At which thickness of a film with (10-10) faces does the surface energy of LiAuSn2 (P-3m1) reach 0.716 J/m², within 0.007 J/m²? PBEsol calculations in Quantum ESPRESSO 7.5 are used to find out. No settings other than 3.8, 7.5, 11.3 and 15 Å can be run.

A first calculation at 15 Å returns 0.755 J/m².

Since the first run, at the extreme setting, came out too high, the search can only move in one direction. 7.5 Å comes next and gives 0.648 J/m².

With the target bracketed by the runs at 7.5 Å and 15 Å, the run at 11.3 Å gives 0.713 J/m².

This meets the target within the tolerance, which ends the search.

The table gives every run in the order of execution.

```
thickness (Å)  surface energy (J/m²)
15                             0.755
7.5                            0.648
11.3                           0.713
```